Using r2SCAN in VASP, we seek the biaxial strain in the (0001) plane for which the volume per atom of Ba3WO6 (R-3) comes to 18.50 Å³, allowing a tolerance of 0.02 Å³. Only the settings -0.8, 0, +0.8 and +1.6 % were available for the calculations, and any answer must be drawn from them.

A first calculation at -0.8 % gives 18.40 Å³.

The value so far was too low. Because stretching a crystal usually gives it more volume, the next run used +0.8 %, which gave 18.62 Å³.

A straight line through the last two runs reaches the target at about -0.07 %. The nearest available setting is 0 %, which gives 18.51 Å³.

That is close enough to the target of 18.50 Å³, and the search is complete after three runs.